We want the strain along [100] under uniaxial stress at which Al5CuW2 (P4/mmm) has a mean nearest-neighbour distance of 2.6845 Å, give or take 0.0008 Å, and find it with PBE in SIESTA. Any answer must be taken from the settings that can actually be run, which are -0.8, 0, +0.8 and +1.6 %.

We start at 0 %, which gives 2.6800 Å.

The value so far is too low. Since stretching a crystal usually moves its atoms apart, the next run moves to +0.8 %, which gives 2.6848 Å.

The result lies within the tolerance, which ends the search after two runs.

Between the runs, the value would be exactly 2.6845 Å at about +0.750 %, by interpolation.